Cd2HgSeS2 (P3m1), volume per atom. Want 25.46 Å³, within 0.03 Å³. Will scan biaxial strain in the (0001) plane. PBEsol calculations in VASP. Settings are limited to -2.4, -1.6, -0.8 and 0 %. Other values cannot be run.

At 0 % the value is 26.15 Å³. Value too high at this point. Stretching a crystal usually gives it more volume, so we try -1.6 % next. The run gives 25.69 Å³. From a straight line through the last two results: about -2.40 %. Nearest setting, -2.4 %, gives 25.47 Å³. That is within the tolerance. We stop here.